Our aim was to find a candidate among 13 films that contain manganese with a maximum atomic spin moment within 0.080 μB of 2.382 μB. The calculations were done one crystal at a time in SIESTA with LDA. For the crystal structures we relied on a previous relaxation done with PBE.

We start from the densities of states near the Fermi level of the candidates, which were calculated before:

```
candidate        crystal structure                    film  DOS within 0.2 eV of the Fermi level (states/eV per atom)
MnZnTe2(10-10)               P-3m1                   7.1 Å                                                      0.499
CaMn5S6(100)                  C2/m                  16.6 Å                                                      0.533
MnP(001)                      Pnma                   5.8 Å                                                      0.865
Nb5V2Mn3(010)                    –  11 Å, V at the surface                                                      1.171
MnAlAu2(110)               Heusler                   4.5 Å                                                      0.516
MnFe2CoNi2(001)               P2/m                   6.1 Å                                                      0.886
MnB(001)                      Pnma                   8.2 Å                                                      0.749
MnCoAs2(100)                Pmn2_1                   6.9 Å                                                      0.724
Mn3Ga2Fe3(111)                   –  8 Å, Mn at the surface                                                      1.284
NaMnP(100)                  P4/nmm                   9.4 Å                                                      0.576
MnPt3(111)              Cu3Au type                   9.1 Å                                                      1.047
MnZn2Cu(110)                P4/mmm                   3.8 Å                                                      0.667
Mn3Sn(0001)               P6_3/mmc                   4.3 Å                                                      1.331
```

Among films that contain manganese, earlier results show that a smaller maximum atomic spin moment is mostly found where the density of states near the Fermi level is higher. This guided our choice.

First we calculated Nb5V2Mn3(010): 1.451 μB. This is lower than we want, so we went to MnP(001), whose density of states near the Fermi level of 0.865 states/eV per atom is lower. We get 2.222 μB. Following a straight line through the last two points, the target should be at a density of states near the Fermi level of roughly 0.801 states/eV per atom. MnB(001) (0.749 states/eV per atom) is the closest remaining candidate, and it gives 2.377 μB. Since this is within the tolerance of the target, we can stop here.